AlCuSe2 (I-42d): adjusting biaxial strain in the (001) plane to reach a prescribed minimum direct gap

Calculations with PBE, performed in GPAW, are used to determine the biaxial strain in the (001) plane at which the minimum direct gap of AlCuSe2 (I-42d) equals 0.72 eV to within 0.01 eV. Calculations are available only at the following settings: -1.5, 0, +1.5 and +3 %.

A first calculation is made at 0 % and returns 0.84 eV. The value is too high. Since one run alone does not indicate the direction, a further calculation is performed at +1.5 %. It yields 0.78 eV.

Drawing a straight line through the two most recent points, one expects the target at roughly +3.0 %. The run at +3 %, the nearest available setting, gives 0.72 eV. The target of 0.72 eV is thereby met within the tolerance, and the search stops here.